## GaIn3As4 (Amm2): adjusting pressure to reach a prescribed density

The aim is to find the pressure at which the density of GaIn3As4 (Amm2) reaches 5.62 g/cm³, within 0.03 g/cm³. This is determined by a series of PBE calculations in VASP. Within this study, a crystal can be evaluated at 0, 2, 4, 6 and 8 GPa only.

Starting at 0 GPa, one obtains 5.26 g/cm³. The result up to this point is too low. Given that pressure raises the density, the setting 4 GPa is examined next. It gives 5.63 g/cm³. This agrees with the target of 5.62 g/cm³ within the tolerance, and the search ends after two runs.